The minimum optical phonon frequency of SiTe2 (Ibam) is to be brought to 50.42 cm⁻¹, within 0.50 cm⁻¹, by choosing the biaxial strain in the (001) plane. vdW-DF3-opt1 calculations in Quantum ESPRESSO 7.5 are used. The possible settings are -1.5, -0.75, 0, +0.75 and +1.5 %. Values between them were not calculated.

The first run, at +0.75 %, gives 46.04 cm⁻¹. The value is below the target. The direction is not yet known, so a second run follows at 0 %. The result is 48.26 cm⁻¹.

The last two runs define a straight line. It meets the target at about -0.73 %. The next run is at -0.75 %, the nearest setting. The result is 50.56 cm⁻¹. This is within the tolerance, and the search ended.

All runs are given in the following table. They appear in the order in which they were made.

```
strain (%)  min. optical phonon at Γ (cm⁻¹)
0.75                                  46.04
0                                     48.26
-0.75                                 50.56
```